From 9 crystals that contain yttrium, a crystal with a volume per atom of 30.818 Å³, within 0.500 Å³, was sought. Each candidate was calculated individually with SevenNet-0 in SevenNet. Known values of the mean atomic mass for all candidates were as follows.

| candidate | structure | mean atomic mass (u) |
|---|---|---|
| YPdBi | half-Heusler | 134.8 |
| YBi2 | Cmce | 169.0 |
| La5YO9 | P3m1 | 61.8 |
| YSc2B2N5 | Immm | 27.0 |
| LuY2ClO4 | P4/mmm | 56.5 |
| YInN2 | I4/mmm | 57.9 |
| LaLu2YO6 | R32 | 67.4 |
| LaYTa2O8 | C2 | 59.8 |
| NaYSeS | Cm | 55.7 |

Earlier results for crystals that contain yttrium had shown a tendency for those with a higher mean atomic mass to have a larger volume per atom as well, and the search made use of this.

Starting with LuY2ClO4, we obtained 16.682 Å³.

The next candidate, YPdBi, was chosen for its higher mean atomic mass of 134.8 u, because the previous value was too low. It gave 25.508 Å³.

The value was below the target. A crystal with a higher mean atomic mass, YBi2 at 169.0 u, was calculated next and yielded 30.701 Å³.

This crystal was therefore the one sought, and the search ended.